The biaxial strain in the (10-10) plane is sought at which CdHgS2 (P3m1) has a band gap of 0.272 eV, within 0.009 eV, using calculations with LDA in SIESTA. No settings other than 0, +0.8, +1.6 and +2.4 % were accessible to the calculations.

A first calculation at +2.4 % gives 0.163 eV.

The first run, at the extreme end of the available settings, gives a value below the target, so only the settings on one side remain. The next is +0.8 %, which gives 0.278 eV. This is close enough to the target, and two runs suffice.